## Search among crystals that contain zinc for a target effective electron mass

To identify which of 9 crystals that contain zinc had an effective electron mass of 0.456 mₑ within 0.006 mₑ, the candidates were calculated individually with PBEsol+D3 in SIESTA. The following table records the minimum direct gap of the candidates, taken from calculations made earlier.

| candidate | minimum direct gap (eV) |
|---|---|
| MgZnI4 (P2/m) | 2.6 |
| Zn5Te4Se (I-4) | 1.4 |
| Mg2Zn3CdO6 (P3m1) | 1.4 |
| Zn4S3O (Cm) | 0.8 |
| MgZn3O4 (P3m1) | 1.3 |
| Zn2HgTe2Se (I-4m2) | 0.4 |
| Zn3Te2Se (P3m1) | 0.7 |
| MgZn4SeS4 (R3m) | 1.9 |
| Mg2Zn3O5 (R3m) | 1.5 |

Earlier work on crystals that contain zinc had shown a general tendency for a larger minimum direct gap to accompany a larger effective electron mass, and the search followed this tendency.

MgZn4SeS4 was calculated first, and its effective electron mass was found to be 0.175 mₑ. Being too low, the result led to the choice of MgZnI4, a crystal with a larger minimum direct gap of 2.6 eV, which yielded 0.457 mₑ. The crystal was therefore the one sought, and the search concluded.